**CuSbSe2 (Pnma): choice of biaxial strain in the (001) plane for a target band gap**

The target is a band gap of 0.335 eV for CuSbSe2 (Pnma), with a tolerance of 0.009 eV. The setting varied is biaxial strain in the (001) plane. Each run is a PBEsol calculation in VASP 6.6.1. All calculations start from structures that had been relaxed with r2SCAN. The settings that can be computed are -1.5, 0, +1.5 and +3 %.

The search starts at 0 %. The result there is 0.511 eV.

The value lies above the target. A second point is needed. At +1.5 %, the result is 0.435 eV.

The last two points, joined by a straight line, meet the target at about +3.5 %. The closest setting on offer is +3 %. There the value is 0.338 eV.

This lies close enough to the target of 0.335 eV. The search stops after three runs.